Among 9 crystals that contain lithium, we look for one with a minimum direct gap of 1.0 eV, within 0.1 eV. Each candidate is calculated in turn with vdW-DF-C09 in SIESTA.

For every candidate, the mean atomic mass is known in advance:

| candidate | structure | mean atomic mass (u) |
|---|---|---|
| Li2TaNbO6 | R3 | 38.37 |
| Li2Se | antifluorite | 30.95 |
| LiInO2 | P6_3/mmc | 38.44 |
| Li2TaSbO6 | R-3 | 41.26 |
| LiPb2BiO6 | R3 | 72.63 |
| Li2O | Pn-3m | 9.96 |
| LiSiNO | Pca2_1 | 16.26 |
| KLiTe | P4/nmm | 57.88 |
| LiSbSeO | R3m | 55.92 |

Among crystals that contain lithium, a higher mean atomic mass has mostly gone with a smaller minimum direct gap in earlier results, and the search uses this. For Li2TaNbO6, calculated first, the result is 3.4 eV. This is too high, so a crystal with a higher mean atomic mass is next: KLiTe, with 57.88 u. It gives 2.6 eV. Too high. The next candidate should have a higher mean atomic mass, so we take LiPb2BiO6 (72.63 u). Its result is 1.0 eV. That settles the search: this crystal is the one wanted.